Problem: which of 9 crystals that contain magnesium has a formation energy of -0.5205 eV/atom, within 0.0600 eV/atom? We calculate the formation energy one candidate at a time, with PBEsol in Quantum ESPRESSO. Earlier calculations provide one number per candidate, the volume per atom. The table shows them.

\begin{tabular}{lrr}
\hline
candidate & structure & volume per atom (Å³) \\
\hline
MgZn2O3 & Cm & 11.83 \\
Mg2Ge3O8 & C2/m & 10.44 \\
Mg6SeSO4 & P-3m1 & 12.30 \\
CaMg2Bi2 & P-3m1 & 29.51 \\
MgZnO2 & Pm & 11.83 \\
Mg2InN & R-3m & 16.76 \\
Ca2Mg2As2IBr & Pmm2 & 33.84 \\
MgTaZnRe & F-43m & 15.63 \\
Mg3CdF8 & C2/m & 11.99 \\
\hline
\end{tabular}

Earlier results for crystals that contain magnesium show a trend. Those with a larger volume per atom mostly have a higher formation energy. We use this to guide the choice.

The first candidate is MgZn2O3. Its formation energy comes out as -1.8642 eV/atom. We are below the target. We therefore move to a larger volume per atom. The candidate Mg2InN has 16.76 Å³ and gives -0.5169 eV/atom. That is close enough to -0.5205 eV/atom. This crystal is our answer.